Target: a maximum atomic spin moment of 3.8 μB, within 0.1 μB, among 15 crystals that contain palladium. Each candidate is calculated in turn using PBEsol in VASP 6.6.1.

Earlier calculations give the following density of states near the Fermi level for each candidate.

```
candidate    structure  DOS within 0.2 eV of the Fermi level (states/eV per atom)
Co3Pd           P4/mmm                                                      1.153
Ni3Pd       Cu3Au type                                                      1.632
Ni2Pd           I4/mmm                                                      1.613
Co2Pd        CdI2 type                                                      0.849
MnInPd2        Heusler                                                      0.474
MnPdTe2Se2        P2/m                                                      0.555
FePd           WC type                                                      0.887
Co3Pd             Cmmm                                                      1.179
CoNi2Pd3          Amm2                                                      1.482
Fe4CoPd             Pm                                                      0.846
AlFeNi3Pd3       P-4m2                                                      0.757
FeCo2Pd3          Pmm2                                                      0.999
CoNi4Pd2Pt        P4mm                                                      1.422
Mn3PdN           Pm-3m                                                      0.853
Fe3PdB2           Fmm2                                                      0.603
```

Earlier results for crystals that contain palladium show that those with a higher density of states near the Fermi level mostly have a smaller maximum atomic spin moment, which guides the choice. Candidate one is MnPdTe2Se2: 2.6 μB. Below target. Next is MnInPd2, whose density of states near the Fermi level is lower, at 0.474 states/eV per atom. It returns 3.9 μB. The result is close enough to the target, and the search among crystals stops here.